NiPtRu2 (P2/m): the pressure required for a prescribed lattice parameter a

We sought the pressure at which the lattice parameter a of NiPtRu2 (P2/m) reaches 4.581 Å, within 0.003 Å, using PBE calculations in GPAW. Runs can be carried out only at 0, 3, 6 and 12 GPa, with no intermediate settings.

The first run, at 0 GPa, gives 4.601 Å.

It is known that pressure usually shortens the lattice parameters. As the value reached so far is too high, the search moves to the side this points to, where 3 GPa gives 4.583 Å.

The value is within the tolerance, which ends the search.